# Screening crystals of space group P4/mmm that contain ruthenium for a target electron–phonon coupling constant

Target: an electron–phonon coupling constant of 0.22, within 0.01, among 11 crystals of space group P4/mmm that contain ruthenium. Each candidate is calculated in turn with r2SCAN in the unnamed code. Known values of the Drude plasma energy, from earlier calculations, are as follows.

\begin{tabular}{lr}
\hline
candidate & Drude plasma energy (eV) \\
\hline
Al3Ni2Ru & 5.28 \\
Ti3Ru2Mo & 5.56 \\
Ta2RuW & 4.13 \\
AlGaRu2 & 7.42 \\
Al2PtRu & 4.97 \\
IrRu & 10.12 \\
Pt3Ru & 7.07 \\
Ru2SiGe & 5.88 \\
Al2NiRu & 5.01 \\
Al3Cu2Ru & 5.59 \\
Al3Co2Ru & 4.46 \\
\hline
\end{tabular}

As earlier results for crystals of space group P4/mmm that contain ruthenium show, a higher Drude plasma energy usually means a larger electron–phonon coupling constant. Candidates are chosen with this in mind. The first candidate is AlGaRu2, and its electron–phonon coupling constant comes out as 0.39. With the result too high, the search moves to Al3Ni2Ru, whose Drude plasma energy is 5.28 eV, a lower value. It yields 0.22. Since this crystal fits, the search stops after two runs.